Calculations with PBEsol in VASP serve to determine the pressure at which Mg2GeSnO6 (R3) reaches a volume per atom of 10.33 Å³, within 0.02 Å³. The accessible settings are limited to 0, 2, 4 and 8 GPa, and no intermediate values can be run.

At 0 GPa, the first run gives 10.53 Å³. At this stage the value is too high. Given that pressure lowers the volume per atom, 4 GPa is the setting to try next, and it gives 10.28 Å³. Between 0 GPa and 4 GPa the target is crossed, so a run at 2 GPa follows, giving 10.40 Å³. Since 2 GPa and 4 GPa are adjacent settings whose results enclose the target of 10.33 Å³, no further setting can be tried, and neither result is within the tolerance. The closest value is 10.28 Å³, from 4 GPa. By linear interpolation, the target would be reached at about 3.2 GPa.